Using GPAW with PBEsol, we vary the pressure for K5AgTe3 (P-62m) until its lattice parameter a comes to 9.167 Å, within 0.020 Å. Only the settings 0, 0.5, 1 and 2 GPa can be computed, and the search is restricted to them.

We start at 0 GPa and obtain 9.351 Å.

The current result is too high, and pressure usually shortens the lattice parameters. The search accordingly continues with 1 GPa and obtains 9.174 Å. With this, the target is met and the search is complete.